CsRb2ScF6 (I4/m) with the biaxial strain in the (110) plane varied to match a required band gap

The exercise asked at which biaxial strain in the (110) plane the band gap of CsRb2ScF6 (I4/m) reached 5.654 eV, within 0.010 eV. Calculations with LDA in GPAW were used to answer it. We took the crystal structures as previously relaxed with r2SCAN. Only -2.4, -1.2, 0, +1.2 and +2.4 % were open to calculation, so the answer had to be chosen from among these values.

Starting at 0 %, we found 5.731 eV.

Too high, but one run alone did not reveal which way to move. A run at +1.2 % followed and gave 5.653 eV.

The result was close enough to 5.654 eV, within the tolerance, and the search stopped here.